# Searching crystals of space group P3m1 that contain silver for a given density of states near the Fermi level

We have 8 crystals of space group P3m1 that contain silver, and we want the one whose density of states near the Fermi level comes to 0.29 states/eV per atom, give or take 0.01 states/eV per atom. Each candidate gets its own PBEsol calculation in FLEUR. Before any of this, the structures had already been relaxed with r2SCAN.

The mean atomic mass is known for each crystal on the list:

```
candidate  mean atomic mass (u)
Ga2Cu3Ag                  72.99
In3NiAg                  102.20
Cu3AgPt2                 114.78
In2Cu3Ag                  88.02
InAgAu2Sb                147.68
CuAg                      85.71
Al2Cu3Ag                  58.75
CoCuAgIr                 105.64
```

To choose the next candidate, we lean on earlier results for crystals of space group P3m1 that contain silver, which show that those with a higher mean atomic mass mostly have a higher density of states near the Fermi level.

Starting with Cu3AgPt2, the density of states near the Fermi level is 0.37 states/eV per atom. The result exceeds the target. The next choice, CoCuAgIr, has a lower mean atomic mass of 105.64 u and gives 0.95 states/eV per atom. That went the wrong way: CoCuAgIr took us away from the target. The mean atomic mass is only a rough guide. Because the result was too high, I looked for a lower mean atomic mass and chose Ga2Cu3Ag at 72.99 u. I got 0.30 states/eV per atom. That settles it: this is the crystal we were looking for, found after three runs.